Runs with PBEsol in VASP 6.6.1 were used to locate the strain along [1-100] under uniaxial stress at which the transverse strain of SiO2 (P6_422) equals 0.22 % to within 0.05 %. The set of possible settings is fixed: -1.5, -0.75, +0.75 and +1.5 %.

Starting at +0.75 %, the result is −0.25 %.

So far the value is too low. The next setting follows from the fact that a crystal that is stretched in one direction usually shrinks across it, which points to −1.5 %. Its result is 0.48 %.

A linear estimate from the last two points puts the target near −0.70 %. The closest setting that can be run is −0.75 %, and it gives 0.24 %.

With this result inside the tolerance, the search is complete after three runs.